# Picking one of the crystals that contain selenium by its band gap

Which of 12 crystals that contain selenium has a band gap of 0.8 eV, within 0.1 eV? The band gap is computed one candidate at a time with HSE06@PBE in GPAW 26.7.0. The structures were relaxed with r2SCAN beforehand. Each candidate's mean atomic mass is known in advance:

```json
[
  {"candidate": "Ag2GePbSe4 (Ama2)", "mean atomic mass (u)": 101.43},
  {"candidate": "Mg5PbSe3S3 (Cm)", "mean atomic mass (u)": 55.15},
  {"candidate": "Zn4TeSe2S (P-42m)", "mean atomic mass (u)": 72.39},
  {"candidate": "In2Se3 (P6_1)", "mean atomic mass (u)": 93.31},
  {"candidate": "RbSe3Cl (R3m)", "mean atomic mass (u)": 71.57},
  {"candidate": "InBi3Te5Se (Cm)", "mean atomic mass (u)": 145.87},
  {"candidate": "Mg5ZnTeSe3S2 (Pm)", "mean atomic mass (u)": 51.29},
  {"candidate": "Mg3Se2S (I-4m2)", "mean atomic mass (u)": 43.82},
  {"candidate": "Mg6Te5Se (Cmmm)", "mean atomic mass (u)": 71.90},
  {"candidate": "ZnCd5Se5S (Cm)", "mean atomic mass (u)": 87.86},
  {"candidate": "ZnCdTeSe (R3m)", "mean atomic mass (u)": 96.09},
  {"candidate": "Cd3Se2S (R3)", "mean atomic mass (u)": 87.87}
]
```

Among crystals that contain selenium, those with a higher mean atomic mass have mostly had a smaller band gap in earlier results. That guides which candidate to try. First up: Ag2GePbSe4, giving 1.7 eV. Since the value is too high, the next candidate is InBi3Te5Se, whose mean atomic mass is higher (145.87 u). Result: 0.8 eV. That is the one, so no further candidates need to be checked.